Finding a given degree of spin polarisation near the Fermi level among crystals that contain vanadium

The task is to find, among 13 crystals that contain vanadium, one with a degree of spin polarisation near the Fermi level of 56.2 %, within 2.0 %. Candidates are calculated one by one with LAK in VASP. Structure relaxation was done separately, with PBE+D3(BJ).

Already known for all candidates is the mean atomic mass, listed here:

| candidate | mean atomic mass (u) |
|---|---|
| VBi2SbI2 (P-6m2) | 140.7 |
| VSbAs2I2 (P-6m2) | 96.1 |
| VPtS4 (P2/m) | 62.4 |
| VMoSe2S2 (P3m1) | 61.5 |
| VMoS4 (P-6m2) | 45.9 |
| TaVS4 (P-6m2) | 60.0 |
| VMo2Se3S3 (P3m1) | 64.0 |
| VPtSe4 (P2/m) | 93.7 |
| VSbAs2Br2 (P-6m2) | 80.4 |
| VBiSe4 (P-6m2) | 96.0 |
| TiVS4 (P-3m1) | 37.8 |
| ScVTe2Se2 (P-6m2) | 84.8 |
| VWSe4 (P-6m2) | 91.8 |

The choice is guided by earlier results. For crystals that contain vanadium, a higher mean atomic mass mostly means a lower degree of spin polarisation near the Fermi level. The first candidate is TaVS4. Its degree of spin polarisation near the Fermi level comes out at 8.3 %. Too low. Next comes TiVS4, whose mean atomic mass is lower at 37.8 u. Its result is 56.0 %. This crystal meets the target. No further candidates are needed.